## A survey of films with (11-20) faces that contain antimony for a chosen ionisation energy

We seek, among 10 films with (11-20) faces that contain antimony, a crystal whose ionisation energy equals 5.022 eV to within 0.050 eV, calculating the ionisation energy of each candidate in turn with GPAW 26.7.0 using PBE0@PBE. All crystals were first relaxed at the PBE level, and these structures were then used throughout.

Earlier calculations provide the band gap for every candidate, as summarised below.

| candidate | crystal structure | film | band gap (eV) |
|---|---|---|---|
| Al2InSb3(11-20) | P3m1 | 9.0 Å | 2.005 |
| Al2SbAs(11-20) | R3m | 8.5 Å | 2.140 |
| K2Sn2SbAs(11-20) | P3m1 | 8.7 Å | 1.733 |
| Al4SbAs2P(11-20) | – | 8 Å, Sb at the surface | 2.216 |
| BaSb2O6(11-20) | P-31m | 10.8 Å | 4.628 |
| Al2GaSb3(11-20) | P3m1 | 8.8 Å | 1.940 |
| InAlSb2(11-20) | R3m | 4.5 Å | 2.427 |
| Al2SbP(11-20) | R3m | 4.1 Å | 3.219 |
| Al8SbAs4P2N(11-20) | – | 8 Å, N at the surface | 2.566 |
| GaAlSb2(11-20) | R3m | 8.8 Å | 1.877 |

For films with (11-20) faces that contain antimony, earlier results show that the band gap and the ionisation energy mostly rise together, with a larger band gap usually coinciding with a higher ionisation energy, and the search made use of this.

The first calculation, for K2Sn2SbAs(11-20), returns 3.135 eV.

As the result falls short of the target, the search turns to a crystal with a larger band gap, namely Al2SbP(11-20) (3.219 eV), and obtains 6.296 eV.

On a linear estimate from the two latest results, the target corresponds to a band gap of roughly 2.620 eV, so Al8SbAs4P2N(11-20) (2.566 eV), the closest of those left, is calculated next and yields 5.962 eV.

Too high a result leads next to GaAlSb2(11-20), whose band gap of 1.877 eV is smaller, and the calculation gives 5.319 eV.

Taken together, the results obtained so far and the rule that guided the search place the desired crystal at a band gap between 1.733 eV and 1.877 eV, yet none of the untried candidates falls within that window. The closest value came from GaAlSb2(11-20), at 5.319 eV.